At which strain along [100] under uniaxial stress does the minimum direct gap of ScAlO3 (Cm) equal 3.58 eV, within 0.01 eV? Calculations with r2SCAN in VASP settle it. The search is limited to -2.4, -1.6, -0.8 and 0 %. Runs cannot be made at any other setting.

At -2.4 %, the first calculation gives 3.61 eV. No setting lies past the one used first. That first value was too high. The search can therefore move in one direction only. It moves to -0.8 %, which gives 3.54 eV.

The last two runs define a straight line. It meets the target near -1.71 %. The run is made at -1.6 %, the nearest setting, and gives 3.58 eV. Result at -1.6 %: 3.58 eV. It meets the target. The search needed three runs.